Which of 9 crystals of three elements has a maximum zone-centre phonon frequency without LO shift of 836.62 cm⁻¹, within 20.00 cm⁻¹? To answer this, we run PET-OMat-S+D3(BJ) calculations in UPET, one candidate at a time.

The table below lists the mean nearest-neighbour distance for each candidate, taken from earlier calculations.

| candidate | structure | mean nearest-neighbour distance (Å) |
|---|---|---|
| HfPtSi | Pnma | 2.5407 |
| SiGeP2 | P3m1 | 2.2905 |
| Ga4In3Sb7 | R3m | 2.6936 |
| SiGe5N8 | R-3m | 1.9090 |
| Zn6TeS5 | C2 | 2.3534 |
| Sr2PdO3 | Immm | 2.1739 |
| In4Se3S | R3m | 2.6316 |
| AlIn4As5 | I-4m2 | 2.5929 |
| Ti3Si3N8 | R-3m | 1.9054 |

Among crystals of three elements, a larger mean nearest-neighbour distance mostly goes with a lower maximum zone-centre phonon frequency without LO shift, according to earlier results. This guides which candidate I pick next.

1. The first candidate is SiGeP2, and its maximum zone-centre phonon frequency without LO shift is 507.26 cm⁻¹.
2. With the result below the target, we turn to a smaller mean nearest-neighbour distance. The candidate Ti3Si3N8 has a mean nearest-neighbour distance of 1.9054 Å and gives 894.83 cm⁻¹.
3. Drawing a straight line through the last two points, we find the target at a mean nearest-neighbour distance of roughly 1.9632 Å. We choose SiGe5N8, whose mean nearest-neighbour distance of 1.9090 Å lies closest, and obtain 836.32 cm⁻¹.

The result falls within the tolerance, so this is the crystal the search is after.